The question is at which pressure the mean nearest-neighbour distance of Ta3VO10 (Pm) reaches 1.869 Å, within 0.001 Å. Calculations with PBEsol+U in SIESTA are used to answer it. Calculations could be carried out only at the following settings: 0, 3, 6 and 12 GPa.

The series began at 0 GPa, with a result of 1.879 Å.
Given that pressure usually brings the atoms closer together, a value that is too high indicates on which side the next setting should lie. Accordingly, 6 GPa was chosen and gave 1.863 Å.
According to a linear estimate based on the last two runs, the target lies at about 3.8 GPa. The nearest possible setting is 3 GPa, and it gave 1.870 Å.
The result agrees with the target of 1.869 Å within the tolerance, so no further runs are needed. The search took three runs.